**Finding the biaxial strain in the (0001) plane at which Cd2TeSe (P3m1) reaches a target density**

The question addressed here is which biaxial strain in the (0001) plane brings the density of Cd2TeSe (P3m1) to 5.63 g/cm³, to within 0.01 g/cm³, and it is answered by a series of PBE+D3 calculations with CP2K 2026.2. Only the settings -1.6, -0.8, 0, +0.8 and +1.6 % are admissible in the runs, which means that the search proceeds over these values alone.

We begin at 0 %, where the calculation yields 5.58 g/cm³.

As the current result is too low and stretching a crystal usually lowers its density, the search continues on the side this indicates, with -1.6 %. That run gives 5.68 g/cm³.

From a straight line through the last two points, the target should lie at about -0.80 %. The closest setting that can be used is -0.8 %, which yields 5.63 g/cm³.

The target of 5.63 g/cm³ is thus met within the tolerance, which concludes the search.